Goal: a density of 5.572 g/cm³ for InSb (wurtzite), within 0.010 g/cm³, by adjusting the biaxial strain in the (0001) plane. All runs use PBEsol in Quantum ESPRESSO. Calculations can be run at -2, -1, 0, +1 and +2 %, but not at values in between or beyond these.

The first run, at -1 %, gives 5.776 g/cm³.

The value so far is too high. Since stretching a crystal usually lowers its density, I moved to +1 %, which gave 5.611 g/cm³.

Still short of the target, I go further in the same direction, to +2 %, which gives 5.538 g/cm³.

Neither +1 % nor +2 % is close enough, although the target of 5.572 g/cm³ lies between their results and no setting sits between them. The better of the two is +2 % at 5.538 g/cm³. Drawing a straight line between the two results, I estimate about +1.5 %.